## Selecting a crystal from crystals that contain nickel by its mean nearest-neighbour distance

Which of 12 crystals that contain nickel has a mean nearest-neighbour distance of 2.40 Å, within 0.02 Å? I calculate the mean nearest-neighbour distance with HSE06 in the unnamed code, one candidate at a time.

The candidates and their known mean atomic mass are as follows.

| candidate | mean atomic mass (u) |
|---|---|
| Al4Ni3Ag (Im-3m) | 49 |
| CoNiSi2 (Pmc2_1) | 43 |
| NiAgO2 (R-3m) | 50 |
| Ni3Sn (P6_3/mmc) | 74 |
| SrNiGe3 (I4mm) | 73 |
| TiNi3 (Cu3Au type) | 56 |
| NiCu4Sn (C2) | 72 |
| GaNi5P (P4/mmm) | 56 |
| NbV5Ni2 (P-4m2) | 58 |
| NiCu2 (I4/mmm) | 62 |
| NiAuSn2 (P-3m1) | 123 |
| MnNiF6 (R-3) | 28 |

Among crystals that contain nickel, a higher mean atomic mass has mostly gone with a larger mean nearest-neighbour distance in earlier results, and this guides my choice. The search begins with Ni3Sn. Its mean nearest-neighbour distance is 2.55 Å. That is too high, so I take a crystal with a lower mean atomic mass next: NiCu2, whose mean atomic mass is 62 u. It gives 2.50 Å. A straight line through the last two results puts the target at a mean atomic mass of about 38 u. Of the candidates left, CoNiSi2 comes nearest, with 43 u, and it gives 2.24 Å. Since this falls short, the next candidate should have a higher mean atomic mass. I choose NbV5Ni2, at 58 u, and get 2.39 Å. The result lies within the tolerance, so this crystal is the one sought.